## Biaxial strain in the (001) plane and the density of Si3SnO8 (Immm)

The runs below seek the biaxial strain in the (001) plane at which Si3SnO8 (Immm) has a density of 5.05 g/cm³, within 0.02 g/cm³. All of them were carried out with PBE in VASP. Calculations in this data set can be run only at -3, -2, -1 and 0 %, and no intermediate settings are available.

The first run, at 0 %, gives 4.99 g/cm³.

The result up to here was too low. Given that stretching a crystal usually lowers its density, the appropriate next setting was -1 %, and it gave 5.08 g/cm³.

Between the neighbouring settings -1 % and 0 % the result passes the target of 5.05 g/cm³, but neither of them lands within the tolerance, and no setting satisfies the search. The nearest result belongs to -1 %, with 5.08 g/cm³. Interpolating linearly between the two gives an estimate of about -0.7 %.